# A target mean nearest-neighbour distance among crystals of space group I-4m2 that contain nitrogen

The search covers 10 crystals of space group I-4m2 that contain nitrogen. For each candidate, VASP calculates the mean nearest-neighbour distance with r2SCAN. The target is 2.24 Å, with a tolerance of 0.03 Å. For all candidates, the mean atomic mass is known in advance. It is listed in the following table.

```
candidate  mean atomic mass (u)
Al3AsN2                      31
Sc3Ga5N8                     37
B7Sb2N5                      28
AlIn2Sb2N                    86
In5As4N                      89
AlIn2PN2                     53
B7As2N5                      21
AlIn2SbN2                    68
B7P2N5                       15
Zr2Hf2CN2                    83
```

Earlier results for crystals of space group I-4m2 that contain nitrogen show that those with a higher mean atomic mass mostly have a larger mean nearest-neighbour distance. This guides the choice of candidates. The search begins with B7P2N5, which gives a mean nearest-neighbour distance of 1.66 Å. This result is too low. The next candidate therefore has a higher mean atomic mass. It is AlIn2SbN2, with a mean atomic mass of 68 u. Its result is 2.21 Å. This is the crystal the search was looking for. It was found after two runs.